We are given 10 films that contain zinc. We look for one whose band gap equals 1.971 eV to within 0.090 eV. Each candidate is calculated separately with PBEsol in the unnamed code. For each candidate, the mean nearest-neighbour distance is known from earlier work. We list them here.

```
candidate           crystal structure                    film  mean nearest-neighbour distance (Å)
HgZnTe2(110)                    I-42d                  13.4 Å                               2.6471
Zn4TeSe2S(11-20)                 P3m1                   8.0 Å                               2.3681
Zn2CdCu2AgPt2(110)                  –  9 Å, Cd at the surface                               2.5919
ZnAl4As4Se(11-20)                 R3m                   8.0 Å                               2.4137
Mg2Zn3TeSe4(11-20)                R3m                   6.2 Å                               2.4605
ZnCdSe2(11-20)                    R3m                   6.2 Å                               2.4490
ZnCd2S3(100)                       C2                   6.0 Å                               2.3512
MgZn4SeS4(11-20)                  R3m                   3.9 Å                               2.2600
Zn2GaNO2(100)                  Cmc2_1                  14.4 Å                               1.9132
Zn2NiPt(110)                        –  9 Å, Ni at the surface                               2.5119
```

Among films that contain zinc, a larger mean nearest-neighbour distance mostly goes with a smaller band gap. This is known from earlier results. It helps us choose the next candidate. The first candidate is ZnCdSe2(11-20). Its band gap comes out as 1.659 eV. We are below the target. We therefore move to a smaller mean nearest-neighbour distance. The candidate ZnCd2S3(100) has 2.3512 Å and gives 1.923 eV. The result agrees with the target 1.971 eV within the tolerance. The search ends with this crystal after two runs.